# Maximum atomic spin moment of BaMnSb2 (I4/mmm) as a function of biaxial strain in the (100) plane

At which biaxial strain in the (100) plane does the maximum atomic spin moment of BaMnSb2 (I4/mmm) reach 3.565 μB, within 0.005 μB? Calculations with PBEsol in VASP answer this question. At present, runs can be set up at -2.4, -1.2, 0, +1.2 and +2.4 % only.

The first run, at +2.4 %, gives 3.661 μB. A value that is too high, from a first run at an extreme setting, leaves settings on one side only. Next in line was 0 %, which gave 3.618 μB. The last two runs, joined by a straight line, point to about -3.0 %. Taking the nearest setting, -2.4 %, gives 3.568 μB. This lies within the tolerance, and the search ends here.

Below, the runs appear in the sequence in which they were carried out.

<table>
<tr><th>strain (%)</th><th>max. spin moment of an atom (μB)</th></tr>
<tr><td>2.4</td><td>3.661</td></tr>
<tr><td>0</td><td>3.618</td></tr>
<tr><td>-2.4</td><td>3.568</td></tr>
</table>